Among 10 crystals of space group P6_3/mmc that contain oxygen, I wanted to find one with a minimum direct gap of 1.7 eV, allowing 0.1 eV. Rather than calculating all of them, I computed the minimum direct gap with PBE in GPAW for one candidate after another. I did not relax the structures with the method used for the properties but beforehand, with PBEsol. For each candidate the mean atomic mass is already known. It is listed in the following table.

| candidate | mean atomic mass (u) |
|---|---|
| SnO2 | 50 |
| InAgO2 | 64 |
| KLaO2 | 53 |
| AlInO3 | 38 |
| GeO2 | 35 |
| YAlO3 | 33 |
| Zn2In2O5 | 49 |
| CuScO2 | 35 |
| NaNbO2 | 37 |
| SiO2 | 20 |

Earlier results for crystals of space group P6_3/mmc that contain oxygen show that those with a higher mean atomic mass mostly have a smaller minimum direct gap. I use this to guide the choice of the next candidate.

A first calculation, for YAlO3, gives 4.1 eV. As the value is too high, I went on to KLaO2, whose mean atomic mass of 53 u is higher. The calculation gives 1.4 eV. A straight line through the last two results puts the target at a mean atomic mass of about 51 u. Of the remaining candidates, SnO2 comes nearest, at 50 u, and it gives 1.7 eV. The search is over: this is the crystal that meets the target of 1.7 eV.